Which of 9 crystals of two elements has a linear thermal expansion coefficient at 300 K of 8.98 ×10⁻⁶/K, within 0.30 ×10⁻⁶/K? We calculate the linear thermal expansion coefficient at 300 K one candidate at a time with PET-OMAD-S in UPET. We start from the shear modulus of each candidate, known from earlier calculations:

```
candidate,structure,shear modulus (GPa)
ScOs2,P6_3/mmc,66.72
BePd2,I4/mmm,71.11
NiRu,P4/mmm,126.65
ZrO2,P4_2/nmc,80.47
AgPt3,Cu3Au type,64.84
CuIr,P4/mmm,82.10
Li3In2,R-3m,21.41
ScZn,CsCl type,41.21
Mo3Si,Pm-3n,136.75
```

Earlier results for crystals of two elements point to a trend. A higher shear modulus mostly comes with a smaller linear thermal expansion coefficient at 300 K, so we pick candidates accordingly.

We start with ScOs2. Its linear thermal expansion coefficient at 300 K comes out as 6.55 ×10⁻⁶/K. That's too low, so next is a crystal with a lower shear modulus: ScZn, at 41.21 GPa. It gives 13.28 ×10⁻⁶/K. A straight line through the last two results puts the target at a shear modulus of about 57.51 GPa. Of the remaining candidates, AgPt3 comes closest, with 64.84 GPa, and gives 9.17 ×10⁻⁶/K. This crystal meets the target, and the search ends after three runs.